## Finding the strain along [111] under uniaxial stress that gives InP (zinc blende) a target transverse strain

Target: a transverse strain of 0.28 % ± 0.06 % for InP (zinc blende). The setting varied is strain along [111] under uniaxial stress, and each run is a GFN1-xTB calculation in tblite. The available settings are limited to -2, -1, +1 and +2 %.

At +2 %, the starting point, the result is -0.56 %. The value so far is too low. Since a crystal that is stretched in one direction usually shrinks across it, the next run used -1 %, which gave 0.29 %. This is within the tolerance of the target, so the search ends here. An interpolation between the calculated points places exactly 0.28 % at about -0.96 %.